## Search for a target longitudinal speed of sound among crystals of four elements

The question is which of 10 crystals of four elements has a longitudinal speed of sound within 0.10 km/s of 3.38 km/s. AM05 calculations in SIESTA are done for one candidate at a time.

Earlier calculations provide the mean nearest-neighbour distance for all candidates, as listed below.

| candidate | structure | mean nearest-neighbour distance (Å) |
|---|---|---|
| Zn2CdHgS4 | Cm | 2.393 |
| BaSr2Nb3O9 | P-3m1 | 2.182 |
| AlIn2Cu3O6 | C2/m | 1.903 |
| TaAg2SbO6 | R-3 | 2.065 |
| LiLaCdP2 | Pmmm | 2.625 |
| AlGaIn2As4 | P-42m | 2.531 |
| AlGaInAs3 | P3m1 | 2.494 |
| NaGa2AgTe4 | I-4 | 2.714 |
| K2TaSbO6 | Fm-3m | 2.155 |
| Ba2ZrHfO6 | P4/mmm | 2.256 |

Among crystals of four elements, a larger mean nearest-neighbour distance has mostly gone together with a lower longitudinal speed of sound in earlier results, and the choice was made accordingly.

Ba2ZrHfO6 is calculated first. Its longitudinal speed of sound is 6.37 km/s. Because the result is too high, NaGa2AgTe4 is calculated next, as its mean nearest-neighbour distance of 2.714 Å is larger. It gives 3.06 km/s. A straight line through the last two results puts the target at a mean nearest-neighbour distance of about 2.670 Å. Of the crystals left, LiLaCdP2 comes nearest, at 2.625 Å, and gives 4.77 km/s. Based on the results and the rule used to guide the search, the crystal sought should have a mean nearest-neighbour distance between 2.625 Å and 2.714 Å. None of the remaining candidates falls within these limits, so the search was stopped. The nearest value came from NaGa2AgTe4 (3.06 km/s).